### Lattice parameter b of Co3RuSi8 (C2/m) tuned by pressure

The question was at which pressure the lattice parameter b of Co3RuSi8 (C2/m) came to 3.7690 Å, within 0.0020 Å. This was answered by PBEsol calculations in VASP 6.6.1. Settings available for the runs: 0, 1.5, 3, 4.5 and 6 GPa. Nothing in between could be run.

The series began at 0 GPa, with a result of 3.7784 Å. Result too high. Because pressure usually shortens the lattice parameters, the search moved to 1.5 GPa, which returned 3.7683 Å. The result lay within the tolerance, so the search stopped there. Interpolated between runs: exactly 3.7690 Å at about 1.40 GPa.